Finding a crystal with a set maximum gap near the Fermi level among point defects in crystals that contain indium

The question is which of 14 point defects in crystals that contain indium reaches a maximum gap near the Fermi level of 0.460 eV, within 0.100 eV. We answer it by calculating one candidate after the other with r2SCAN+D3(BJ)-ATM in the unnamed code.

Below is the distance to the site's neighbours of each candidate, taken from earlier calculations.

```
candidate    crystal structure                                           defect  mean distance to neighbours (Å)
In5AgSe4S4               P-42m                       Zr-doped, cell of 28 atoms                             2.50
Al2GaInAsP3                 Cm                       Zn-doped, cell of 48 atoms                             2.38
AlGaIn2P4                   Cm  12.5% Si, −2% biaxial strain in the (001) plane                             2.28
InGaZnO4                   R3m                       Re-doped, cell of 28 atoms                             2.05
Al3InO6                     R3                       Ge-doped, cell of 40 atoms                             2.04
InAs               zinc blende                       Zr-doped, cell of 54 atoms                             2.62
Sc3InN4                 P4/mmm                       Zn-doped, cell of 32 atoms                             2.26
InF3                      R-3c                                         12.5% Sn                             2.07
ScZnInO4                   R3m                       Sn-doped, cell of 28 atoms                             2.14
InCuTe2                  I-42d                       Cd-doped, cell of 32 atoms                             2.82
Al6InSb7                   R3m                       Ga-doped, cell of 56 atoms                             2.64
Sc4In3N7                  C2/m                       Cd-doped, cell of 28 atoms                             2.38
In6As5P                   P3m1                       Ga-doped, cell of 48 atoms                             2.47
In2Ge2O7                  C2/m                       Si-doped, cell of 33 atoms                             1.63
```

Earlier results for point defects in crystals that contain indium show that those with a larger distance to the site's neighbours mostly have a smaller maximum gap near the Fermi level. We use this to guide the choice.

First we calculate Si-doped In2Ge2O7 and find 2.959 eV. This is too high, so we turn to a crystal with a larger distance to the site's neighbours: Zn-doped Sc3InN4, whose distance to the site's neighbours is 2.26 Å. It gives 0.502 eV. That is close enough to the target of 0.460 eV, so this crystal is our answer.